Question: at what biaxial strain in the (0001) plane is the volume per atom of Cd2SnPb2Te5 (R3m) equal to 30.6 Å³, within 0.1 Å³? Method: PBEsol calculations with VASP. The choice is limited to -1.5, -0.75, 0, +0.75 and +1.5 %, the only settings at which runs can be made.

Start with 0 %: the result is 30.2 Å³. The value is too low. Since stretching a crystal usually gives it more volume, the next setting to try is +1.5 %, which gives 30.6 Å³. The result is within the tolerance, so no more runs are needed. The search took two runs.